This section looks for a minimum direct gap of 5.49 eV among 9 crystals of space group Cmcm, with a tolerance of 0.20 eV. Calculations use r2SCAN in VASP 6.6.1 and are done one by one. Structures were taken from an earlier relaxation with PBEsol. The table below gives the known mean atomic mass for each candidate.

| candidate | mean atomic mass (u) |
|---|---|
| CdSO4 | 35 |
| MgHf2O5 | 58 |
| Cs2PbO3 | 87 |
| BaBiClO2 | 83 |
| NaClO4 | 20 |
| CuAgS | 68 |
| CsYCdSe3 | 95 |
| InBr | 97 |
| MgSO4 | 20 |

Earlier results for crystals of space group Cmcm show that those with a higher mean atomic mass mostly have a smaller minimum direct gap. This guides the choice. We start with CsYCdSe3, which gives 2.73 eV. The result falls short of the target. We move to MgHf2O5, with a lower mean atomic mass of 58 u, and get 5.52 eV. That is within the tolerance, so this crystal is the one sought. The search took two runs.